## Dependence of the shear modulus of LiCu2Si (Heusler) on pressure

Calculations with PET-OMAD-S in UPET locate the pressure that brings the shear modulus of LiCu2Si (Heusler) to 78 GPa, within 1 GPa. Results are available solely for 0, 5, 10, 15 and 20 GPa.

The search starts at 0 GPa, with 50 GPa. A value below the target at the outermost setting leaves settings on one side only. The next, 5 GPa, yields 58 GPa. Continuing in the same direction to 10 GPa gives 65 GPa. A straight line through the last two runs reaches the target at about 19.3 GPa, and the nearest available setting, 20 GPa, gives 78 GPa. The target of 78 GPa is thus met within the tolerance.